For W (bcc), the strain along [001] under uniaxial stress was sought at which the density equalled 19.696 g/cm³ to within 0.010 g/cm³. The runs used PBEsol in the unnamed plane-wave code. The workflow allowed runs at -3, -2, -1 and 0 % and at no other settings.

The search began at -2 %, which gave 19.611 g/cm³. The current value was too low, and stretching a crystal usually lowers its density. Accordingly, -3 % was chosen as the next setting. Its run gave 19.700 g/cm³. The result lay close enough to the target of 19.696 g/cm³, so the search stopped here.